We require a crystal, from 10 crystals that contain silicon, whose density is 4.365 g/cm³ (tolerance 0.100 g/cm³). Each candidate is calculated in turn with the chgnet package at the CHGNet 0.3.0 level.

For guidance, the mean atomic mass of each candidate, already known, is tabulated below.

| candidate | mean atomic mass (u) |
|---|---|
| MgZnSiO4 (C2/m) | 26.0 |
| SiGe3O8 (C2/m) | 31.2 |
| Co2NiRu2Si10 (R3m) | 44.0 |
| CoNi2Si6 (Immm) | 38.3 |
| Si3Sn (R3m) | 50.7 |
| Si3Ge4Sn (R3m) | 61.7 |
| ScNi2Si2 (I4/mmm) | 43.7 |
| CeCoSi (P4/nmm) | 75.7 |
| ZrHfSi2 (P2_1/m) | 81.5 |
| Si7C (R3) | 26.1 |

In crystals that contain silicon, earlier calculations show the density tending to be higher when the mean atomic mass is higher. Candidates are chosen with this in mind. Starting with Si3Sn, the density comes out at 3.523 g/cm³. Next comes Si3Ge4Sn, chosen for its higher mean atomic mass of 61.7 u because the last result was too low, and it yields 4.302 g/cm³. The target is met by Si3Ge4Sn, at 4.302 g/cm³. The search took two runs.